## Finding a wanted volume per atom among crystals of space group P3m1

The task is to find which of 14 crystals of space group P3m1 has a volume per atom of 23.67 Å³, within 0.60 Å³. The volume per atom is calculated for one candidate at a time, with PBEsol in VASP. The mean atomic mass of every candidate is already known. It is listed below.

```
candidate    mean atomic mass (u)
Hf2NbSiC4                    65.8
GaIn2SbN4                    59.6
Al2GaAs2P                    50.8
Cu7HgTe2S6                   68.3
LiAlTe2                      72.3
Mg2Cu4Te3S3                  65.1
GaInSbP3                     66.5
ZrSi3C4                      27.9
TaCrCN                       64.7
HfNbMo2N4                    64.9
HfAl2WN4                     59.0
TaSi4C5                      35.3
Mg3SeS2                      36.0
CdHg3TeS3                   117.2
```

Earlier results for crystals of space group P3m1 show a trend. Those with a higher mean atomic mass mostly have a larger volume per atom. This guides the choice. The rule applies only to crystals of space group P3m1.

1. Hf2NbSiC4 is calculated first. Its volume per atom is 13.82 Å³.
2. This lies below the target. The search moves to a higher mean atomic mass. The candidate is CdHg3TeS3 (117.2 u), and it gives 27.47 Å³.
3. Too high. The next pick is LiAlTe2, whose mean atomic mass is lower, at 72.3 u. The result is 25.99 Å³.
4. The result is above the target. So a crystal with a lower mean atomic mass comes next: GaInSbP3, at 66.5 u. It yields 24.19 Å³.

This crystal is the one sought. The search ends.